The question here is at which biaxial strain in the (001) plane the density of YNi2B2C (I4/mmm) comes within 0.01 g/cm³ of 6.25 g/cm³. I answered it with PET-OMat-S calculations in UPET 0.3.1. Only the settings -2, -1, 0, +1 and +2 % are open to calculation here.

My first run was at 0 %, and the result is 6.11 g/cm³. So far the value is too low. Since stretching a crystal usually lowers its density, I moved to −1 %, which gives 6.18 g/cm³. A straight line through the last two runs reaches the target at about −2.0 %. The nearest setting available is −2 %, which gives 6.25 g/cm³. This is within the tolerance, so I ended the search here.